Problem: find the share of Si replaced by Ge for which the lattice parameter b of Co3NiSi8 (Cmmm) is 10.7167 Å, within 0.0030 Å. Method: calculations with r2SCAN, carried out in the unnamed code. We are restricted to runs at 0, 3.12, 6.25 and 12.5 %.

At 0 %, the first calculation gives 10.6495 Å. Next comes 3.12 %, which gives 10.6512 Å. It is chosen because the first run, made at the extreme setting, gave a value that was too low, so only settings on the opposite side are left to try. The direction was right, the step too short. A run at 6.25 %, further in the same direction, gives 10.6841 Å. The result improved without reaching the target. Continuing in the same direction to 12.5 % yields 10.7186 Å. The search is therefore complete after four runs, with the result within the tolerance. Interpolated between the runs, the value would equal 10.7167 Å at about 12.16 %.